Search among crystals that contain selenium for a specified minimum direct gap

The aim of this search is to identify, among 12 crystals that contain selenium, one whose minimum direct gap equals 1.0 eV to within 0.1 eV. Each candidate was calculated individually with GPAW at the WC level. The structures employed here were taken from earlier relaxations performed with PBEsol.

Known values of mean atomic mass for the candidates are collected in the table below.

\begin{tabular}{lrr}
\hline
candidate & structure & mean atomic mass (u) \\
\hline
Cd3Se3O10 & P2\_1 & 45.88 \\
Hg2Pb2Te3Se & Pm & 159.67 \\
Zn6Te3Se2S & Pm & 80.42 \\
LiInSe2 & I-42d & 69.93 \\
Mg6SeS5 & P3m1 & 32.09 \\
Zn6SeS5 & P3m1 & 52.63 \\
ZnSe & P6\_3mc & 72.18 \\
Mg5Te4Se & I-4 & 71.09 \\
ZnHgSeS & R3m & 94.25 \\
Mg2Zn2SeS3 & P3m1 & 44.32 \\
Sb3AsSe3 & R3m & 96.73 \\
Pb4Te2SeS & Cm & 149.38 \\
\hline
\end{tabular}

Previous results for crystals that contain selenium show a general tendency for the minimum direct gap to be smaller when the mean atomic mass is higher, and candidates were chosen with this in mind.

The first calculation, for Cd3Se3O10, yields a minimum direct gap of 3.2 eV.

Being above the target, this result points to a higher mean atomic mass. Pb4Te2SeS, with 149.38 u, was therefore calculated next and gives 0.9 eV.

This is the crystal sought, identified after two runs.